This page records a search for the biaxial strain in the (100) plane that gives HfFe5Ge2Sn2 (Cm) a mean nearest-neighbour distance of 2.5603 Å, within 0.0010 Å. All runs were made with PET-OMat-S in UPET. No settings other than 0, +1, +2 and +3 % are accessible for the runs.

A first run at +3 % gives 2.5668 Å. Because stretching a crystal usually moves its atoms apart, a value that is too high indicates on which side the next setting should lie. The setting +1 % was taken and yielded 2.5548 Å. From a straight line through the last two results, the target is expected near +1.9 %. The run is made at +2 % and gives 2.5607 Å. This result is accepted, as it falls within the tolerance of the target. The search required three runs.